Which of the films with (001) faces has the wanted electron affinity

Target: an electron affinity of 4.9 eV, within 0.2 eV. Candidates: 12 films with (001) faces. Each is calculated in turn with PBEsol in VASP 6.6.1.

The table lists the band gap of each candidate, taken from earlier calculations.

\begin{tabular}{lrrr}
\hline
candidate & crystal structure & film & band gap (eV) \\
\hline
TaAgS3(001) & Pnma & 18.4 Å & 0.393 \\
Zr3Hf2O10(001) & – & 8 Å, Hf at the surface & 3.171 \\
Mg4ZnO5(001) & Immm & 7.5 Å & 1.542 \\
NaH(001) & rock salt & 16.8 Å & 3.262 \\
Y2HfO5(001) & Cmcm & 16.1 Å & 3.154 \\
YN(001) & rock salt & 9.7 Å & 0.149 \\
LaLuO3(001) & Pnma & 8.7 Å & 3.260 \\
NiP2(001) & Pa-3 & 5.4 Å & 0.176 \\
ZrSeO(001) & P2\_13 & 11.6 Å & 1.425 \\
MgWO4(001) & P2/c & 7.4 Å & 2.793 \\
Cu2S(001) & – & 8 Å, Cu at the surface & 0.959 \\
Al2Ga2GeO8(001) & C2/m & 15.2 Å & 1.450 \\
\hline
\end{tabular}

Earlier results for films with (001) faces show that those with a larger band gap mostly have a smaller electron affinity. This guides the choice of candidate.

The search starts with Cu2S(001), which gives 3.7 eV. The result falls short of the target, so a crystal with a smaller band gap follows. NiP2(001), with 0.176 eV, gives 4.8 eV. This crystal meets the target of 4.9 eV, and the search ends after two runs.